For SiO2 (P1), the biaxial strain in the (001) plane giving a volume per atom of 17.23 Å³ within 0.02 Å³ is located by calculations with PET-MAD-S 1.6 in UPET 0.3.1. Calculations are available only at the following settings: -1, -0.5, 0, +0.5 and +1 %.

The first run, at -0.5 %, gives 16.94 Å³.

It is known that stretching a crystal usually gives it more volume. As the value was too low, the search moved to 0 %, and the result was 17.04 Å³.

The linear estimate from the last two runs is about +0.95 %. The run is made at +1 %, the nearest available setting, and gives 17.22 Å³.

The run at +1 % gives 17.22 Å³, which meets the target of 17.23 Å³. The search took three runs.